A search through crystals that contain copper for a specific maximum zone-centre phonon frequency without LO shift

We have 11 crystals that contain copper and want the one whose maximum zone-centre phonon frequency without LO shift is 402.9 cm⁻¹, give or take 10.0 cm⁻¹. Each candidate is calculated separately with PET-OMAD-S in UPET. The mean atomic mass is already known for every candidate, as listed below.

```
candidate   structure  mean atomic mass (u)
Mg2ZnCuS4        P4mm                    38
CuAu3Sn4         C2/m                   141
YCuO2        P6_3/mmc                    46
Cu2HgSiS4       I-42m                    61
Al4CuAg        P4/mmm                    47
NiCu2            Immm                    62
CaCu2SiTe4      I-42m                    88
CuAgPdSb         P3m1                   100
Cu2HgSiSe4      I-42m                    84
Cu6RhIr         P-6m2                    85
AlNiCu           Imm2                    50
```

Earlier results for crystals that contain copper show that those with a higher mean atomic mass mostly have a lower maximum zone-centre phonon frequency without LO shift. That is a useful guide when choosing the next candidate.

For YCuO2, the first one tried, the maximum zone-centre phonon frequency without LO shift is 726.6 cm⁻¹. Too high. A higher mean atomic mass should help, so CuAgPdSb is next, with a mean atomic mass of 100 u, and it gives 202.6 cm⁻¹. The linear estimate through the last two runs is a mean atomic mass near 79 u. The best match left is Cu2HgSiSe4, with 84 u, giving 401.3 cm⁻¹. So this crystal is the one, found after three runs.